Here is how I looked for the strain along [001] under uniaxial stress that brings the uniaxial stress of ZnCdHg2Te4 (Pmm2) to 0.6 GPa, within 0.1 GPa. All runs used rev-vdW-DF2 in CP2K 2026.2. For the setting itself, the options are limited to -2.4, -1.2, +1.2 and +2.4 %.

I started at −1.2 %, which gave −0.2 GPa. With the current value too low, and given that more stretching needs more tensile stress, the sensible next step was +2.4 %. It produced 0.6 GPa. With that, the target of 0.6 GPa is met within the tolerance, and the search is done.